Which biaxial strain in the (0001) plane gives ZnS (wurtzite) a mean nearest-neighbour distance of 2.3282 Å, within 0.0020 Å? Each run is a PBE+D3 calculation in Quantum ESPRESSO 7.5. The available settings are -2.4, -1.2, 0, +1.2 and +2.4 %, and no runs can be made at other values.

Initial setting -2.4 % gives 2.3011 Å.

The value so far is too low. Since stretching a crystal usually moves its atoms apart, the next setting is -1.2 %, which gives 2.3141 Å.

From a linear estimate, the target lies at about +0.1 %. Running the nearest setting, 0 %: 2.3283 Å.

That lies close enough to the target of 2.3282 Å, and the search stops here after three runs.